Screening crystals that contain tantalum for a given value of volume per atom

Among 13 crystals that contain tantalum, the aim is to find a crystal with a volume per atom of 18.4 Å³, within 0.3 Å³. The calculations use LAK in VASP 6.6.1 and treat one candidate at a time. The table below gives the known mean atomic mass of each candidate.

| candidate | mean atomic mass (u) |
|---|---|
| TaV2MoGe2 (P4mm) | 87.34 |
| TaNbN2 (P3m1) | 75.47 |
| Cs2TaNbO6 (Fm-3m) | 63.57 |
| Ta2WMo3 (P4/mmm) | 138.93 |
| Ta2VC3 (P-3m1) | 74.81 |
| TaRuBi (half-Heusler) | 163.67 |
| TiTaNbN3 (P3m1) | 60.62 |
| TiTaCo5Ru (Pmm2) | 78.07 |
| TaP (P-62m) | 105.96 |
| TaB2 (I4_1/amd) | 67.52 |
| TiTaV2Ge2 (P4mm) | 79.33 |
| ZrTaCN (R3m) | 74.55 |
| TaNbCN (Pm) | 74.97 |

The search is guided by earlier results for crystals that contain tantalum, in which those with a higher mean atomic mass mostly also have a larger volume per atom.

1. For the first candidate, Cs2TaNbO6, the calculated volume per atom is 14.4 Å³.
2. The result lies below the target. The next candidate therefore has a higher mean atomic mass: TaP, at 105.96 u, which gives 18.3 Å³.

The search ends here, as this crystal is the one that was looked for.